# Tuning the Fermi velocity of TiAlPt2 (P4/mmm) by biaxial strain in the (001) plane

Aim: to find the biaxial strain in the (001) plane at which the Fermi velocity of TiAlPt2 (P4/mmm) reaches 4.3 ×10⁵ m/s, within 0.1 ×10⁵ m/s. Method: PBEsol calculations in the unnamed code. No setting other than -3, -2, -1 and 0 % can be used in the runs.

At 0 % the first result is 3.7 ×10⁵ m/s. Since the result at the extreme setting was already too low, the search continues on the one remaining side with -2 %, which gives 4.3 ×10⁵ m/s. That lies within the tolerance, and no further runs are needed.